The question is which strain along [0001] under uniaxial stress brings the minimum direct gap of Al4InAs3P2 (R3m) to 0.94 eV, within 0.01 eV. Each run uses PBEsol in VASP. Runs can be made at -1, 0, +1 and +2 % and at no other settings.

The first run, at 0 %, gives 1.13 eV.

The value exceeds the target, and the right direction is not yet clear. At +2 %, the result is 0.94 eV.

That meets the target of 0.94 eV within tolerance. The search stops here, after two runs.